To find the pressure at which GeSb2Se4 (I-4m2) had a lattice parameter a of 5.47 Å, within 0.01 Å, a series of PET-OMAD-S calculations was run in UPET 0.3.1. Only the settings 0, 2, 4, 6 and 8 GPa were available for the runs.

At 0 GPa, the first run gave 5.66 Å. At this stage the result was too high. It is known that pressure usually shortens the lattice parameters, so the search moved to 2 GPa. There the value was 5.60 Å. A linear estimate from the last two runs put the target at about 6.3 GPa, so the next run was made at the nearest available setting, 6 GPa. It gave 5.51 Å. Drawing a straight line through the last two results placed the target near 7.8 GPa. The closest setting available was 8 GPa, and it gave 5.47 Å. Since this fell within the tolerance, the search stopped after four runs.